In3Ni2 (P-3m1): density against pressure

Runs in GPAW 26.7.0 with PBEsol are used to find the pressure at which the density of In3Ni2 (P-3m1) comes to 9.11 g/cm³, to within 0.03 g/cm³. Calculations are limited to 0, 3, 6 and 9 GPa.

First run at 6 GPa: the result is 9.33 g/cm³. So far the result is too high. It is known that pressure raises the density. The search therefore moves to 3 GPa, which gives 9.12 g/cm³. That meets the target of 9.11 g/cm³ within the tolerance, so no further runs are needed.